A search over the biaxial strain in the (001) plane for a target in-plane stress in W3Mo (Fm-3m)

For W3Mo (Fm-3m), the task is to find the biaxial strain in the (001) plane at which the in-plane stress comes to 5.441 GPa, give or take 1.000 GPa. The runs were done with EAM in LAMMPS. Since the calculations can only be done at -2, -1, +1 and +2 %, the question really comes down to which of these settings gets closest.

The first run, at −1 %, gives −5.507 GPa.

The current result is too low, and more stretching needs more tensile stress. Putting those two together, the next setting to try was +1 %. It gave 5.311 GPa. That is within the tolerance, so the search stops here.